The question was what biaxial strain in the (001) plane brings the band gap of LiF (rock salt) to 8.93 eV, give or take 0.01 eV. I searched for the answer with RPBE+D3 in VASP. The settings available to me are -0.5, 0, +0.5 and +1 %, and nothing in between.

Starting at 0 %, I got a value of 9.04 eV. The value was above the target. Since a single run doesn't show the direction, I made a second one at +1 %, which gave 8.93 eV. This is close enough to 8.93 eV, and the search ended with that run.